Calculations with PBEsol in VASP are used to find at which pressure the mean nearest-neighbour distance of SnC (P6_3mc) equals 2.1576 Å, within 0.0030 Å. Calculations are available only at 0, 3, 6 and 12 GPa.

At 0 GPa, the first calculation gives 2.1782 Å. So far the value is too high. It is known that pressure usually brings the atoms closer together, and this points to 6 GPa as the next setting. The calculation there gives 2.1490 Å. By a linear estimate from the last two runs, the target lies at about 4.2 GPa. The closest setting that can be used is 3 GPa, and it gives 2.1629 Å. The settings 3 GPa and 6 GPa are neighbours, and the target of 2.1576 Å lies between their results, yet neither result falls within the tolerance. The closer of the two is 3 GPa, with 2.1629 Å. A straight line between the two results would reach the target at about 4.1 GPa.